From 14 crystals of space group C222, a crystal is to be identified whose mean nearest-neighbour distance is 2.7728 Å, within 0.0400 Å. The mean nearest-neighbour distance is obtained one candidate at a time from LDA calculations in SIESTA.

The mean atomic mass is known for every candidate and is given in the following table.

```json
[
  {"candidate": "Si2GeO6", "mean atomic mass (u)": 25},
  {"candidate": "ZrHf2NbO8", "mean atomic mass (u)": 56},
  {"candidate": "Zr2NbGe6", "mean atomic mass (u)": 79},
  {"candidate": "TiV2Si6", "mean atomic mass (u)": 35},
  {"candidate": "Ti3TaSi8", "mean atomic mass (u)": 46},
  {"candidate": "Ti2NbGe6", "mean atomic mass (u)": 69},
  {"candidate": "HfTi3O8", "mean atomic mass (u)": 38},
  {"candidate": "Ge2SnO6", "mean atomic mass (u)": 40},
  {"candidate": "ZrTi3O8", "mean atomic mass (u)": 30},
  {"candidate": "ScHfV2Al4Sb4", "mean atomic mass (u)": 77},
  {"candidate": "Al4Ni2Mo3", "mean atomic mass (u)": 57},
  {"candidate": "TiNb2Si6", "mean atomic mass (u)": 45},
  {"candidate": "TiTa2Si6", "mean atomic mass (u)": 64},
  {"candidate": "Ge2BiSb3Se8", "mean atomic mass (u)": 97}
]
```

Earlier results for crystals of space group C222 show that those with a higher mean atomic mass mostly have a larger mean nearest-neighbour distance. This guides the choice of candidates. The first candidate is Ti3TaSi8, whose mean nearest-neighbour distance comes out as 2.5112 Å. To raise the result, the search moves to a higher mean atomic mass: Al4Ni2Mo3, with 57 u, gives 2.5159 Å. Since the value is too low, a candidate with a higher mean atomic mass is chosen, namely Ti2NbGe6 (69 u). The calculation gives 2.6350 Å. The last two results, joined by a straight line, point to a mean atomic mass of about 83 u. The nearest candidate left is Zr2NbGe6 (79 u), which gives 2.6968 Å. A straight line through the last two results puts the target at a mean atomic mass of about 91 u. Of the crystals left, Ge2BiSb3Se8 comes nearest, with 97 u. It gives 2.7787 Å. The result matches the target of 2.7728 Å within the tolerance, so this crystal is the one looked for, found after five runs.